The goal is to find which of 8 crystals of space group Pmm2 that contain selenium has a minimum optical phonon frequency of 52 cm⁻¹, within 1 cm⁻¹. The minimum optical phonon frequency is calculated with LDA in SIESTA, one candidate at a time.

For each candidate, the volume per atom is already known from earlier work. The table shows these values.

```
candidate  volume per atom (Å³)
MgZnTeSe                   27.2
ZnHgTeSe                   28.2
KGaSeO                     21.6
CdHgTeSe                   31.0
MgMnTeSe                   27.9
MgCdTeSe                   29.9
MgHgTeSe                   30.3
PdPtTeSe                   23.4
```

We use a trend to guide the search. For crystals of space group Pmm2 that contain selenium, earlier results link a larger volume per atom to a lower minimum optical phonon frequency in most cases.

For the first run, I chose PdPtTeSe. Its calculated minimum optical phonon frequency is 75 cm⁻¹. The last result is above the target. So I looked for a larger volume per atom. MgZnTeSe has a volume per atom of 27.2 Å³ and gives 52 cm⁻¹. The target of 52 cm⁻¹ is met within the tolerance. The search over crystals took two runs.